The task is to find the strain along [010] under uniaxial stress that gives TaW2 (Fmmm) a density of 18.673 g/cm³. The result may differ from the target by 0.007 g/cm³. Each run uses PET-OMAD-S in UPET 0.3.1. The available settings are limited to -0.75, 0, +0.75 and +1.5 %.

The search starts at +1.5 %. The result is 18.578 g/cm³.

At this point the value is too low. The relevant fact is that stretching a crystal usually lowers its density. This points to 0 % as the next setting. The run gives 18.672 g/cm³.

The result lies within the tolerance. The search took two runs in total.